## A search of films that contain gallium by electron affinity

Which of 14 films that contain gallium has an electron affinity of 0.64 eV, within 0.03 eV? To find out, I calculated the electron affinity for one candidate at a time. I used PBE in SIESTA.

The table below lists the band gap of each candidate. These values come from earlier calculations.

| candidate | crystal structure | film | band gap (eV) |
|---|---|---|---|
| Al3GaAs3P(11-20) | R3m | 10.0 Å | 0.8 |
| GaN(10-10) | wurtzite | 8.3 Å | 1.5 |
| Al2Ga2PN3(110) | Fmm2 | 9.5 Å | 0.9 |
| AlGaSbAs(11-20) | P3m1 | 4.2 Å | 1.7 |
| Al3Ga2AsP4(11-20) | R3m | 7.9 Å | 1.3 |
| LuGa3O6(0001) | – | 9 Å, Lu at the surface | 2.2 |
| Al3Ga2As5(100) | Imm2 | 6.1 Å | 0.4 |
| Al3GaSb2P2(11-20) | R3m | 8.3 Å | 1.0 |
| GaInSbP(11-20) | P3m1 | 8.5 Å | 1.0 |
| GaInAs2(11-20) | R3m | 4.2 Å | 1.7 |
| GaCuSe2(110) | I-42d | 4.0 Å | 1.9 |
| AlGa2In2As5(11-20) | R3m | 4.2 Å | 1.8 |
| GaP(110) | zinc blende | 7.8 Å | 1.3 |
| Ga2InSb3(010) | Imm2 | 13.5 Å | 0.6 |

Earlier results for films that contain gallium show a trend. Those with a larger band gap mostly have a smaller electron affinity. We use this to guide the choice. The search begins with GaP(110). Its electron affinity is 3.93 eV. This is too high. The next choice is LuGa3O6(0001), which has a larger band gap of 2.2 eV. Its result is 0.66 eV. This crystal meets the target. No further candidates need to be checked.